**Finding the biaxial strain in the (100) plane that gives La2Ga5In5Co (I-4m2) a target volume per atom**

The goal is the biaxial strain in the (100) plane that brings the volume per atom of La2Ga5In5Co (I-4m2) to 23.65 Å³, within 0.03 Å³. We calculate with PBE in the unnamed code. Runs exist only at the following settings: -1, -0.5, 0, +0.5 and +1 %.

A first run at 0 % returns 23.81 Å³. The current value is too high, and stretching a crystal usually gives it more volume. The search therefore continues with -0.5 %, where it finds 23.67 Å³. This value falls within the tolerance of the target, so the search ends here after two runs.